Selecting from crystals that contain selenium by density

Goal: among 10 crystals that contain selenium, a crystal with a density of 6.89 g/cm³ (within 0.10 g/cm³). Each candidate was run singly with PET-OMAD-S in UPET.

Known beforehand, the mean atomic mass of each candidate is listed below.

| candidate | structure | mean atomic mass (u) |
|---|---|---|
| InSe | I4/mcm | 96.9 |
| CdPb2Se3 | P-3m1 | 127.3 |
| Zn4SeS3 | P-43m | 54.6 |
| ZnHgTeSe | Pmm2 | 118.1 |
| Pb4Se3S | Pmm2 | 137.2 |
| ZnSe | P6_3mc | 72.2 |
| SrSe2C2N2 | C2/c | 42.5 |
| Sb4Te3Se3 | Cm | 110.7 |
| Cd3Te2Se | P3m1 | 111.9 |
| NbAg3Se4 | Ima2 | 91.6 |

Previous results for crystals that contain selenium had shown that the density was mostly higher where the mean atomic mass was higher. This was used to pick candidates. A first calculation on SrSe2C2N2 gave a density of 3.51 g/cm³. Too low, so a crystal with a higher mean atomic mass was taken next: Cd3Te2Se (mean atomic mass 111.9 u). It gave 5.78 g/cm³. To bring the value up toward the target, a higher mean atomic mass was tried: Pb4Se3S, at 137.2 u, which gave 8.20 g/cm³. A straight line through the last two results put the target at a mean atomic mass of about 123.5 u. Of those left, CdPb2Se3 came nearest (127.3 u) and gave 8.05 g/cm³. The last result was above the target. Next was ZnHgTeSe, chosen for its lower mean atomic mass of 118.1 u, and it gave 6.95 g/cm³. The search ended with ZnHgTeSe, whose result of 6.95 g/cm³ met the target. Total: five runs.